The aim is to find the biaxial strain in the (10-10) plane that brings the density of NiPd (WC type) to 10.562 g/cm³, with a tolerance of 0.010 g/cm³. Runs were done with PBEsol in Quantum ESPRESSO. It should be kept in mind that calculations are possible at 0, +0.75, +1.5 and +2.25 % and at no other settings.

A first calculation was made at 0 %, giving 10.721 g/cm³. The value so far is too high. Since stretching a crystal usually lowers its density, the next run uses +1.5 %, which gives 10.562 g/cm³. The result is close enough to the target of 10.562 g/cm³, and two runs were needed in total.